The question is what biaxial strain in the (001) plane brings the mean nearest-neighbour distance of TiPt3Si4 (Pm) to 2.467 Å, give or take 0.001 Å. It is settled by PBE calculations in the unnamed plane-wave code. Calculations are limited to -1.5, 0, +1.5 and +3 %.

A first run is made at +1.5 %. It gives 2.469 Å. −1.5 % is tried next because the value so far is too high and stretching a crystal usually moves its atoms apart. The result is 2.458 Å.

The target lies between the results at −1.5 % and +1.5 %, so the next run is at 0 %. It gives 2.464 Å. No setting meets the tolerance. The target of 2.467 Å lies between the results for 0 % and +1.5 %, which are neighbouring settings, but neither is close enough. The nearer is +1.5 %, at 2.469 Å. A straight line between the two results reaches 2.467 Å at about +0.9 %.